Sought: a crystal among 15 crystals that contain aluminium whose minimum direct gap is 2.70 eV, within 0.10 eV. The minimum direct gap is obtained with GLLB-SC in GPAW 26.7.0, for one candidate at a time. The geometries were taken from an earlier relaxation with PBEsol.

The mean atomic mass of each candidate is already known and is listed below.

| candidate | structure | mean atomic mass (u) |
|---|---|---|
| Al4As3P | Cm | 45.46 |
| GaAlP2 | P-4m2 | 39.66 |
| Sc4AlN5 | I4/m | 27.68 |
| AlGaInB5N8 | Pm | 23.60 |
| MgZnAl3GaO8 | R3m | 26.31 |
| NaAlTe2 | I4/mcm | 76.29 |
| AlGa5P6 | Cm | 46.79 |
| AlInO3 | R3c | 37.96 |
| GaAl3As4 | P-4m2 | 56.29 |
| Al2InN3 | P-3m1 | 35.13 |
| AlIn3O6 | R3 | 46.74 |
| Al5GaN6 | P3m1 | 24.06 |
| InAlN2 | R-3m | 42.45 |
| Al3GaO6 | Pm | 24.67 |
| Sc2Al3Ga2N7 | Cm | 29.17 |

A trend known from earlier results for crystals that contain aluminium was used: a higher mean atomic mass mostly goes with a smaller minimum direct gap. First, MgZnAl3GaO8 is calculated, giving a minimum direct gap of 6.69 eV. A crystal with a higher mean atomic mass is required, as the last value is too high. NaAlTe2, whose mean atomic mass is 76.29 u, yields 2.70 eV. The target of 2.70 eV is matched within the tolerance by this crystal, and the search was closed after two runs.